A crystal with a work function of 5.1 eV, within a tolerance of 0.1 eV, is sought among 9 films with (101) faces that contain silicon. Calculations are performed one crystal at a time, with PBEsol in GPAW. The mean nearest-neighbour distance of each candidate is known from earlier calculations and is listed below.

```
candidate,crystal structure,film,mean nearest-neighbour distance (Å)
Re2Si(101),I4/mmm,11.1 Å,2.51
LaMn2Si2(101),I4/mmm,11.1 Å,2.47
W3Si4As2(101),–,"9 Å, As at the surface",2.58
W3Si4Ge2(101),–,"9 Å, Ge at the surface",2.57
Zr2Si(101),I4/mcm,6.2 Å,2.70
NiRuSi4(101),P4/mmm,6.4 Å,2.31
WSi2(101),–,"9 Å, Si at the surface",2.55
CoPtSi4(101),P4/mmm,12.8 Å,2.33
Ta2Si(101),I4/mcm,3.9 Å,2.58
```

Among films with (101) faces that contain silicon, a larger mean nearest-neighbour distance has mostly been found together with a smaller work function in earlier results, and the search is guided accordingly.

A first calculation for W3Si4As2(101) gave a work function of 4.6 eV. As the last result is too low, Re2Si(101), with a smaller mean nearest-neighbour distance (2.51 Å), was calculated next and gave 4.5 eV. The result for Re2Si(101) moved away from the target, contrary to the rule of thumb, so the mean nearest-neighbour distance is evidently not the only factor. The search continues. Being below the target, the result points to a smaller mean nearest-neighbour distance. For NiRuSi4(101) (mean nearest-neighbour distance 2.31 Å), the calculation gave 5.1 eV. This is within the tolerance of the target, so this crystal is the one sought, and the search was ended after three runs.